## Determination of the share of Hg replaced by Mg that yields a prescribed density in CdHg3Te3S (Pmm2)

At which share of Hg replaced by Mg does the density of CdHg3Te3S (Pmm2) come to 6.9 g/cm³, within 0.1 g/cm³? This is determined below with PBE in GPAW. The settings considered here are restricted to 0, 33.3, 66.7 and 100 %.

Starting at 66.7 %, the calculation gives 5.0 g/cm³.
The value is too low. To determine which way the setting should be changed, a further run is performed at 100 %, which gives 4.0 g/cm³.
From a straight line through the two most recent results, the target is expected at about 3 %. The run is made at 0 %, the nearest available setting, and gives 6.9 g/cm³.
The target is thus reached within the tolerance, and the search was completed after three runs.